Aim of this experiment: find, among 13 nickel vacancies, one with a defect formation energy of 4.75 eV (tolerance 0.20 eV). Method: r2SCAN+rVV10 in the unnamed plane-wave code, one candidate after the other.

Earlier calculations already give the outward shift of the neighbours for every candidate. These values are collected in the following table.

| candidate | crystal structure | defect | mean outward shift of neighbours (Å) |
|---|---|---|---|
| NiWO4 | P2/c | Ni vacancy, cell of 23 atoms | 0.108 |
| SrNi2Ge | P6_3/mmc | Ni vacancy, cell of 31 atoms | 0.000 |
| SrGa2NiPt | P4/nmm | Ni vacancy, cell of 29 atoms | -0.087 |
| CaNi3O4 | Pm-3n | Ni vacancy, cell of 31 atoms | 0.141 |
| NiO2 | P-3m1 | Ni vacancy, cell of 26 atoms | 0.081 |
| MnNiHO3 | Cmc2_1 | Ni vacancy, cell of 23 atoms | 0.095 |
| MnZnNi6 | P4/mmm | Ni vacancy (site 2 of 2), cell of 31 atoms | -0.019 |
| NiPtSi2 | Pmc2_1 | Ni vacancy, cell of 31 atoms | -0.065 |
| Ni4CuAuSn2 | R-3m | Ni vacancy (next to 1 Au, 3 Cu, 6 Ni and 4 Sn), cell of 31 atoms | -0.021 |
| Ni2Cu7 | P-31m | Ni vacancy, cell of 26 atoms | -0.015 |
| Zr3Ni3Sb4 | I-43d | Ni vacancy, cell of 39 atoms | -0.055 |
| Ti2CoNi2Si4 | P3m1 | Ni vacancy (next to 5 Si and 3 Ti), cell of 35 atoms | -0.056 |
| KNiF3 | cubic perovskite | Ni vacancy, cell of 39 atoms | 0.182 |

Among nickel vacancies, a larger outward shift of the neighbours mostly goes with a higher defect formation energy, as earlier results show. We use this to choose which candidate to calculate.

The first candidate is the Ni vacancy in NiPtSi2. Its defect formation energy comes out as 1.91 eV.

That is too low, so a crystal with a larger outward shift of the neighbours is next: the Ni vacancy in MnNiHO3, with an outward shift of the neighbours of 0.095 Å. It gives 2.57 eV.

Since we are below the target, we move to a larger outward shift of the neighbours. The Ni vacancy in KNiF3, at 0.182 Å, gives 4.67 eV.

Hence this crystal is the one we set out to find, and the search ends.